The aim was to find, among 8 crystals of space group P2, one whose Young's modulus is 177.7 GPa to within 6.0 GPa, calculating candidates one after another with MACE-MPA-0+D3(BJ) in MACE.

Earlier calculations give the mean nearest-neighbour distance of each candidate, listed below.

```
candidate   mean nearest-neighbour distance (Å)
ZrHfBr4Cl4                                 2.47
ZrTiCl8                                    2.33
Y2TaNbO8                                   1.99
ScTa2InO8                                  1.97
HfSi2SnO8                                  1.82
Sc2TaNbO8                                  1.96
La2TaNbO8                                  2.01
Hf2TiSnO8                                  2.01
```

In earlier results for crystals of space group P2, the Young's modulus was mostly lower where the mean nearest-neighbour distance was larger. The search uses this as a guide.

We started with ZrHfBr4Cl4, which gives 18.6 GPa. As this falls short of the target, we moved to La2TaNbO8, a crystal with a smaller mean nearest-neighbour distance (2.01 Å), which gives 152.3 GPa. The last two results, taken on a straight line, call for a mean nearest-neighbour distance near 1.92 Å, and the best match remaining, Sc2TaNbO8 with 1.96 Å, gives 176.7 GPa. With this the target of 177.7 GPa is met within the tolerance, and this crystal is the answer.